# Pressure as a control on the volume per atom of CeRu4P12 (Im-3)

Calculations with MACE-MPA-0 in MACE 0.3.16 are used to determine the pressure at which CeRu4P12 (Im-3) has a volume per atom of 14.850 Å³, to within 0.030 Å³. It should be kept in mind that the calculations were restricted to 0, 2, 4, 6 and 8 GPa.

We begin at 0 GPa, where the calculation yields 15.490 Å³.

The current value is too high, and the physics offers a clear guide here: pressure lowers the volume per atom. Following this, the search turns to 4 GPa, where the value is 15.153 Å³.

From a linear estimate based on the last two runs, the target should lie near 7.6 GPa. A run at the nearest available setting, 8 GPa, gives 14.849 Å³.

This meets the target of 14.850 Å³ within the tolerance, which concludes the search after three runs.